Screening crystals that contain silver for a given elastic constant C13

Using PBEsol in VASP, calculate the elastic constant C13 of 16 crystals that contain silver one by one until one comes to 38.4 GPa within 8.0 GPa. The candidates and their formation energies, known from earlier runs:

| candidate | formation energy (eV/atom) |
|---|---|
| YAg2B2C (I4/mmm) | -0.11 |
| AgSbTe2 (R-3m) | -0.08 |
| AgNO3 (R3c) | -0.35 |
| InAg2Au (P4/mmm) | -0.12 |
| BaMgAg2P2O8 (P-3m1) | -2.17 |
| Co2AgMo (P4/mmm) | 0.41 |
| LiAgSnN2 (P-4m2) | 0.23 |
| Ti2CuAg (P4mm) | -0.09 |
| Ag2PbS2 (P-3m1) | -0.22 |
| Co2AgW (P4/mmm) | 0.43 |
| AgInTe2 (P-4m2) | -0.21 |
| KMnAgS2 (I-4m2) | -0.61 |
| GaAgHg2Se4 (I-42m) | -0.30 |
| Al2CuAgO4 (P-6m2) | -2.11 |
| CsAg2PS4 (I-42m) | -0.47 |
| CuAgSn2 (P-3m1) | -0.04 |

Past results for crystals that contain silver: where the formation energy is higher, the elastic constant C13 is mostly higher too. Choosing candidates on that basis.

The first crystal calculated is CuAgSn2, giving 56.2 GPa.

Too high, so next a crystal with a lower formation energy: AgInTe2 (formation energy -0.21 eV/atom), which gives 39.1 GPa.

This is the crystal sought (target 38.4 GPa). Search stopped after two runs.